The question was which of 8 films that contain oxygen has an ionisation energy of 4.66 eV, within 0.10 eV. The ionisation energy had to be calculated with PBEsol in GPAW 26.7.0 for one candidate at a time. The table below lists the mean nearest-neighbour distance of each candidate, as known from earlier calculations.

```
candidate       crystal structure    film  mean nearest-neighbour distance (Å)
HfO2(100)                P4_2/nmc   5.3 Å                               2.0885
SnO2(100)                    I4/m  16.0 Å                               2.0425
SiGeAs2O(010)                  Cc  12.7 Å                               1.9860
ZrSiO4(001)                I4_1/a   7.8 Å                               1.7415
TiSiO4(100)                  Cmmm  12.5 Å                               1.7852
Sc2TaNbO8(001)               Immm   3.4 Å                               1.9994
ZrO2(100)                P4_2/nmc   5.4 Å                               2.0555
Zn3CdO4(11-20)               P3m1   4.9 Å                               1.9219
```

To choose the next candidate, I relied on earlier results for films that contain oxygen: those with a larger mean nearest-neighbour distance mostly show a lower ionisation energy.

For ZrSiO4(001), the first candidate, the result was 7.45 eV. Since this exceeds the target, I turned to a crystal with a larger mean nearest-neighbour distance, namely SnO2(100) (2.0425 Å), and obtained 7.18 eV. As the value was too high, I moved to HfO2(100), whose mean nearest-neighbour distance of 2.0885 Å is larger. It gave 4.64 eV. This is the crystal I was looking for, so the search ends here.